For ScBP2 (P-3m1), the strain along [0001] under uniaxial stress is to be found at which the uniaxial stress equals 3.91 GPa within 0.40 GPa. Runs are made with PBE+D3(BJ) in VASP 6.6.1. Calculations are available only at the settings -1.5, -0.75, +0.75 and +1.5 %.

The initial run is carried out at -0.75 % and gives -2.06 GPa. A value that is too low has been obtained up to this point. Given that more stretching needs more tensile stress, the next run is made at +0.75 %. The result is 1.94 GPa.

A straight line through the last two runs reaches the target at about +1.49 %. The nearest available setting, +1.5 %, gives 3.73 GPa. The target of 3.91 GPa is thus reached within the tolerance, and the search ends here.